Among 10 crystals of space group R-3m, I want the one whose formation energy comes to -0.4434 eV/atom within 0.0200 eV/atom. The formation energy is calculated with PET-OMat-S in UPET 0.3.1, candidate by candidate.

For each candidate the mean nearest-neighbour distance is already known from earlier calculations, as follows.

```
candidate	mean nearest-neighbour distance (Å)
Fe5Co3Pt2	2.455
Zr2Si3GeN8	1.967
In2Ni3S2	2.329
Co4NiSi10	2.307
CuW	2.712
FeCoPt2	2.669
Al3In2N5	2.147
PtIr	2.762
IrRu	2.692
Co3Pd2Si10	2.343
```

In earlier results for crystals of space group R-3m, mean nearest-neighbour distances and formation energies mostly rise together, a larger mean nearest-neighbour distance with a higher formation energy. That guides which candidate I try.

The first crystal I calculate is PtIr, with a formation energy of 0.0786 eV/atom. That is above the target. I move to a smaller mean nearest-neighbour distance and take Co3Pd2Si10 (2.343 Å), which gives -0.3564 eV/atom. Taking the last two results as a straight line, the target lies at a mean nearest-neighbour distance near 2.259 Å, so I calculate Co4NiSi10 (2.307 Å) next: -0.4404 eV/atom. This is the crystal I was looking for, and the search ends after three runs.